We want to know the share of Cl replaced by Te for which the gap between filled and empty levels of CsK5Cl6 (C2/m) comes to -0.12 eV within 0.40 eV. Calculations with mBJ, carried out in VASP 6.6.1, will tell us. The crystal structures used here had been relaxed beforehand with PBE. Keep in mind that runs are available only at 0, 5.56, 8.33 and 16.67 %, so the answer has to be one of these values.

At 0 %, where we start, the calculation gives 8.01 eV. Since the first run already sat at an end of the range and came out too high, the search can only move the other way. 8.33 % gives 2.08 eV. The direction was right, the distance too small. Going on to 16.67 %, we get 0.14 eV. Since the value now falls within the tolerance, no further runs are needed, and the search finishes after three runs.